We want the pressure of P (black phosphorus) to come to -1.3 GPa, within 0.1 GPa, by changing the biaxial strain in the plane normal to [001]. Calculations with r2SCAN+rVV10 in the unnamed plane-wave code show when it does. Only the settings -3.48, -2.64, -2.56, -0.56, +0.48, +1, +1.93 and +2.3 % are available for runs.

A first run at -3.48 % gives 3.3 GPa. The value is too high. Since stretching a crystal lowers the pressure in it, the next setting to try is -0.56 %, which gives 0.5 GPa. A linear estimate from the last two runs points to about +1.317 %, so we run at +1 %, the closest setting, and get -0.8 GPa. Draw a straight line through the last two results: it hits the target near +1.600 %. The nearest setting we can use is +1.93 %, and it gives -1.4 GPa. The result is within the tolerance, so no more runs are needed. The search took four runs.